I sought, among 13 crystals that contain lead, a crystal with a formation energy of -2.8122 eV/atom within 0.1000 eV/atom. The formation energy was computed with r2SCAN in the unnamed code, one candidate at a time.

The following table summarises the volume per atom of each candidate, taken from calculations carried out earlier.

| candidate | volume per atom (Å³) |
|---|---|
| HgPbF3 (R3c) | 17.43 |
| ZnPbTeSe (P3m1) | 32.78 |
| CdAg5Pb2 (Pmm2) | 20.85 |
| Pb6Te3SeS2 (P31m) | 39.20 |
| PbSe2 (Fd-3m) | 29.66 |
| SnPb3Te2Se2 (R3m) | 31.58 |
| Si2Ge4SnPb (I-4) | 25.21 |
| Li2PbSb2O7 (I4/mmm) | 11.88 |
| Al4SnPbO8 (Pm) | 14.17 |
| ZrAl2PbO6 (R32) | 10.46 |
| BaZr2PbO6 (P4/mmm) | 14.63 |
| Si7Pb5 (P3m1) | 28.17 |
| ScPb2BiO6 (Fm-3m) | 14.15 |

For crystals that contain lead, previous results indicate that the formation energy is mostly higher when the volume per atom is larger. This tells me which candidate to take next.

The search starts with ScPb2BiO6. Its formation energy is -1.7405 eV/atom. The result is above the target. Moving to a smaller volume per atom, I took ZrAl2PbO6, at 10.46 Å³, which gives -2.7902 eV/atom. With this, I have found the crystal sought. The search took two runs.